# Selecting from crystals with the fluorite structure by longitudinal speed of sound

Using PBE in SIESTA, the longitudinal speed of sound is calculated for candidates from 15 crystals with the fluorite structure in turn until one lies within 0.2 km/s of 3.8 km/s. The candidates and their known mean atomic mass are as follows.

| candidate | mean atomic mass (u) |
|---|---|
| BaF2 | 58 |
| SnF2 | 52 |
| PbF2 | 82 |
| BaCl2 | 69 |
| CoSi2 | 38 |
| NiSi2 | 38 |
| AuBi2 | 205 |
| LaH2 | 47 |
| LuH2 | 59 |
| PtSn2 | 144 |
| ZrO2 | 41 |
| HfO2 | 70 |
| CuSn2 | 100 |
| BaBr2 | 99 |
| BaI2 | 130 |

The candidates are crystals with the fluorite structure. For such crystals with the fluorite structure, earlier results link a higher mean atomic mass with a lower longitudinal speed of sound in most cases. The choice relies on this link.

The first candidate is BaF2, with a longitudinal speed of sound of 4.6 km/s. Above target. Next is PbF2, chosen for its higher mean atomic mass (82 u), with the result 3.7 km/s. This crystal meets the target, which ends the search.